## Search among crystals of space group C2/m for a target mean nearest-neighbour distance

Among 15 crystals of space group C2/m, one with a mean nearest-neighbour distance of 2.4751 Å, within 0.0300 Å, was sought. Each candidate was calculated in turn with MACE-MPA-0 in MACE 0.3.16.

The mean atomic mass was available for all candidates before the search and is shown in the following table.

```
candidate,mean atomic mass (u)
MnFe3Ni8,58
Ca2PtRhO6,47
GaBiTe3,132
Cr3Se4,67
Mg6ZnCdO8,28
TiWSi4,57
YSc3In2P3N3,49
LaMg2TaO6,46
Al5In,42
HfVSn2S8,60
Al6GaInN8,29
Si6C5,21
Na5In3O4,44
MgZnSiO4,26
Sr2TaAlS6,58
```

For crystals of space group C2/m, earlier results indicated that the mean nearest-neighbour distance is mostly larger where the mean atomic mass is higher. This was used to pick candidates. The first candidate was MgZnSiO4, with a mean nearest-neighbour distance of 1.7915 Å. The value fell short of the target, so the search moved to a higher mean atomic mass, taking Cr3Se4 (67 u). It gave 2.5473 Å. A linear estimate from the last two results placed the target near a mean atomic mass of 63 u. The closest remaining candidate was HfVSn2S8, at 60 u, which gave 2.4761 Å. With this, the crystal matching 2.4751 Å had been found, after three runs.